At what biaxial strain in the (0001) plane does In8P3N5 (P3m1) have a density of 6.000 g/cm³, within 0.020 g/cm³? Calculations with PET-OMat-S+D3(BJ) in UPET 0.3.1 answer this. Calculations are available only at the following settings: -3, -1.5, 0, +1.5 and +3 %.

At 0 %, the starting point, the result is 5.898 g/cm³.

Given that stretching a crystal usually lowers its density, and that the present result is too low, the search continues with −3 %. The value there is 6.115 g/cm³.

The last two runs, joined by a straight line, point to roughly −1.4 %. −1.5 % is the closest setting available and yields 6.004 g/cm³.

The search is complete after three runs, since the result lies within the tolerance.